Which of 10 crystals of space group P4/mmm has an elastic constant C13 of 212 GPa, to within 5 GPa? The elastic constant C13 is obtained candidate by candidate from PBEsol calculations in the unnamed code.

Values of formation energy for the candidates, obtained in earlier calculations, are collected in the table below.

<table>
<tr><th>candidate</th><th>formation energy (eV/atom)</th></tr>
<tr><td>ZrHfV2N4</td><td>-1.4128</td></tr>
<tr><td>Ta2CoRu</td><td>-0.1939</td></tr>
<tr><td>Mn4Co3Pt</td><td>-0.0215</td></tr>
<tr><td>CaPd5Se</td><td>-0.4221</td></tr>
<tr><td>Ta2Al5Rh</td><td>-0.2566</td></tr>
<tr><td>Cd2SeS</td><td>-0.5027</td></tr>
<tr><td>Co2NiSn</td><td>0.0065</td></tr>
<tr><td>NbCrC2</td><td>-0.1520</td></tr>
<tr><td>Cu5Ag</td><td>0.0543</td></tr>
<tr><td>Co2AgMo</td><td>0.4231</td></tr>
</table>

The choice of candidates rests on a trend seen in earlier results for crystals of space group P4/mmm, where a higher formation energy mostly comes with a higher elastic constant C13.

1. The search begins with Ta2Al5Rh, whose elastic constant C13 comes out as 100 GPa.
2. The value lies below the target. The search therefore moves to Co2AgMo, with a higher formation energy of 0.4231 eV/atom, and obtains 212 GPa.

With its result inside the tolerance, this crystal is the one sought, and no further candidates are examined.